At which biaxial strain in the (0001) plane does the volume per atom of La2O3 (P6/mmm) reach 22.49 Å³, within 0.07 Å³? We answer this with r2SCAN calculations in VASP 6.6.1. Only the settings -2, -1, 0, +1 and +2 % are available, so the search is limited to these values.

Run one is at 0 %. It gives 22.84 Å³. So far the result is too high. We know that stretching a crystal usually gives it more volume, so the next run uses -2 %. It gives 22.11 Å³. The linear estimate from the last two runs puts the target near -1.0 %. We run at -1 %, the closest setting available, and get 22.47 Å³. The value lies within the tolerance of the target, so no further runs are needed.